# Band gap across crystals that contain oxygen: finding a suitable candidate

We look among 11 crystals that contain oxygen for one with a band gap of 0.7 eV, to within 0.1 eV. Each candidate is calculated separately with PBE+D3 in CP2K 2026.2. Structural relaxation was done separately, with PBEsol, ahead of the calculations reported here.

The mean atomic mass is already known for every candidate and is listed below.

```
candidate     structure  mean atomic mass (u)
MgZnCdO3           P3m1                    42
Li8PbO6             R-3                    24
InCu3O2            R-3m                    56
LaO           rock salt                    77
AlIn2Cu3O6         C2/m                    45
K2La2SiC3O12         Pm                    31
Zn2CdO3            Immm                    49
Bi4PIO4            C2/m                   106
Si3SnO8              P2                    28
SnO2               Pbca                    50
MgZnO2               Cm                    30
```

For crystals that contain oxygen, previous results indicate that the band gap mostly falls as the mean atomic mass rises: a higher mean atomic mass tends to mean a smaller band gap. The choice of candidate follows this trend. First up is Zn2CdO3, with a calculated band gap of 0.2 eV. The result falls short, so we pick MgZnCdO3, with a lower mean atomic mass of 42 u. Its result is 1.1 eV. According to a straight line through the two most recent results, the target corresponds to a mean atomic mass of about 45 u. The candidate closest to this value is AlIn2Cu3O6, with 45 u, and it produces 0.7 eV. This is close enough to the target, and the search among the candidates ends here after three runs.